This search covers 11 crystals of space group Pmmm. The target is a formation energy of -1.95 eV/atom, with a tolerance of 0.08 eV/atom, and I calculate the candidates singly with SevenNet-l3i5 in SevenNet.

Here are the known values of the mean nearest-neighbour distance for the candidates, taken from earlier calculations.

| candidate | mean nearest-neighbour distance (Å) |
|---|---|
| Cd3Ni3Au2 | 2.766 |
| SiGe2SnO8 | 1.885 |
| HfSn3O8 | 2.203 |
| CoCuRu2 | 2.583 |
| Zn2Cd2TeS3 | 2.661 |
| Mn3Fe9Co4 | 2.444 |
| Fe3Ni8Pt | 2.490 |
| Al8Co3Ni5 | 2.479 |
| Al8Ni6CuPt | 2.502 |
| ZrSiGe2O8 | 1.895 |
| Fe2CoNi | 2.423 |

For crystals of space group Pmmm, the formation energy is mostly higher where the mean nearest-neighbour distance is larger, according to earlier results. This guided my choice.

1. Starting with Al8Co3Ni5, I get -0.67 eV/atom for the formation energy.
2. Above target, so the next candidate is HfSn3O8, with a smaller mean nearest-neighbour distance of 2.203 Å. It gives -1.90 eV/atom.

This crystal is the one that matches the target of -1.95 eV/atom, so the search is complete.